## Data on Pd2SiGe (Pmn2_1): transverse speed of sound versus share of Pd replaced by Pt

At which share of Pd replaced by Pt does the transverse speed of sound of Pd2SiGe (Pmn2_1) come to 2.11 km/s, within 0.01 km/s? The question was answered with MACE-MPA-0 calculations carried out in MACE 0.3.16. Runs are available at 25, 50, 75 and 100 % and at no other settings, which means the setting in question can only be one of these.

At 25 %, the first value obtained is 2.28 km/s. With the first run placed at an extreme setting and its result too high, the remaining choices all lay on one side of it. The search therefore continued with 75 %, and the result there was 2.12 km/s. Since the value is within the tolerance, the search ends at this run, having used two runs in total.